The change in volume per atom of silver-doped crystals and a search for a target value

There are 14 silver-doped crystals to choose from, and the one wanted has a change in volume per atom of 1.92 %, to within 0.10 %. Its change in volume per atom is found by calculations with PBEsol in VASP, done for one candidate after another.

The table below lists the distance to the site's neighbours of each candidate, taken from earlier calculations.

| candidate | crystal structure | defect | mean distance to neighbours (Å) |
|---|---|---|---|
| In2Au2SnSb | Pmm2 | Ag-doped, cell of 24 atoms | 3.100 |
| LiCdPt6 | P4/mmm | Ag-doped, cell of 32 atoms | 2.790 |
| HfZnCu2S4 | I-4 | Ag-doped, cell of 32 atoms | 2.475 |
| ZnGeN2 | R3m | Ag-doped, cell of 28 atoms | 2.158 |
| SrH2 | fluorite | Ag-doped, cell of 48 atoms | 2.674 |
| Al2CuRh | Pmm2 | Ag-doped, cell of 24 atoms | 2.655 |
| Mg3Zn2O5 | C2/m | Ag-doped, cell of 30 atoms | 2.259 |
| AlPt | P2_13 | Ag-doped, cell of 32 atoms | 2.674 |
| CuBi2 | I4/mcm | Ag-doped, cell of 24 atoms | 3.058 |
| MgCd3 | P6_3/mmc | Ag-doped, cell of 24 atoms | 3.023 |
| Li2InNi | F-43m | Ag-doped, cell of 32 atoms | 2.653 |
| Hf2CuAuSi4 | P-4m2 | Ag-doped, cell of 32 atoms | 2.659 |
| K2Hg2BiSb | P-6m2 | Ag-doped, cell of 24 atoms | 2.732 |
| NbAl2Ru | I-4m2 | Ag-doped, cell of 32 atoms | 2.811 |

For silver-doped crystals, previous calculations suggest that a larger distance to the site's neighbours usually goes together with a smaller value of the change in volume per atom. The search made use of this trend.

For the first candidate, Ag-doped AlPt, the calculated change in volume per atom is 0.60 %. The result lies below the target, so Ag-doped HfZnCu2S4 is tried next, as its distance to the site's neighbours is smaller (2.475 Å). It gives 1.67 %. Since the result is below the target, a crystal with a smaller distance to the site's neighbours is chosen next. This is Ag-doped Mg3Zn2O5, whose distance to the site's neighbours is 2.259 Å, and it gives 2.12 %. At this point the search has to end. The results so far, read together with the rule we followed, point to a distance to the site's neighbours somewhere between 2.259 Å and 2.475 Å, but there is no candidate left to try in that interval. Of the three runs, the one for Ag-doped Mg3Zn2O5 came nearest, giving 2.12 %.